The band gap of ZnInSiN3 (Cc) as a function of biaxial strain in the (001) plane

We seek the biaxial strain in the (001) plane for which the calculated band gap of ZnInSiN3 (Cc) equals 2.01 eV within 0.01 eV. All runs use r2SCAN in GPAW. Only the settings -1.2, 0, +1.2 and +2.4 % can be computed.

At 0 %, the starting point, the result is 1.98 eV. The value is below the target. Since a single point gives no direction, a second run follows at +2.4 %. It gives 1.84 eV. The result moved in the wrong direction. A run at -1.2 %, on the other side, gives 2.01 eV. This agrees with the target of 2.01 eV to within the tolerance, which ends the search after three runs.